The question addressed is at which share of La replaced by Y the Poisson's ratio of KLaTe2 (R-3m) comes to 0.2681, within 0.0040. It is answered with PET-OMAD-S calculations in UPET. The available settings are limited to 0, 33.3, 66.7 and 100 %.

The search is started at 33.3 %, where 0.2863 is obtained. The value exceeds the target. Since the direction is not known from a single run, a second run is made at 0 %, giving 0.3146.

A straight line through the last two runs reaches the target at about 55 %. The nearest available setting, 66.7 %, gives 0.2695. The result is close enough to 0.2681, so the search is ended. In total, three runs were made.

The runs described above are collected in the following table in chronological order.

<table>
<tr><th>share replaced (%)</th><th>Poisson's ratio</th></tr>
<tr><td>33.3</td><td>0.2863</td></tr>
<tr><td>0</td><td>0.3146</td></tr>
<tr><td>66.7</td><td>0.2695</td></tr>
</table>